For SiC (R3m), the shear strain between [0001] and [1-100] is sought at which the mean nearest-neighbour distance equals 1.8763 Å to within 0.0006 Å. The runs were made in LAMMPS 22 Jul 2025 with Vashishta. For this question, results can be obtained at 0, +2.25, +4.5 and +6.75 % only.

A first run was made at 0 %, giving 1.8843 Å. The first run used an extreme setting and gave too high a value. The search can therefore proceed in one direction only, and +4.5 % is selected next. The result is 1.8761 Å. This agrees with the target of 1.8763 Å within the tolerance. The search is therefore completed, after two runs.